### Crystals of two elements: finding a crystal by its mean nearest-neighbour distance

The question: which of 12 crystals of two elements has a mean nearest-neighbour distance of 2.7931 Å, within 0.0200 Å? The mean nearest-neighbour distance is calculated with revPBE+D3(BJ) in Quantum ESPRESSO, for one candidate at a time. The known values of mean atomic mass for the candidates are as follows.

```
candidate             mean atomic mass (u)
CaS (rock salt)                         36
NaCl (rock salt)                        29
Mg2Sb (antifluorite)                    57
CdTe (wurtzite)                        120
GeO2 (rutile)                           35
LiCl (rock salt)                        21
AgBr (rock salt)                        94
CdCl2 (P4_2/nmc)                        61
ZnSe2 (CdI2 type)                       74
InAs (rock salt)                        95
BeTe (wurtzite)                         68
BaCd (CsCl type)                       125
```

We use a rule from earlier results for crystals of two elements. A higher mean atomic mass usually comes with a larger mean nearest-neighbour distance. This guides the choice. First up is Mg2Sb, with a result of 2.9144 Å. A lower mean atomic mass should bring the value down. So we try CaS, at 36 u. The result is 2.8049 Å. With 2.8049 Å, CaS is on target. We needed two runs.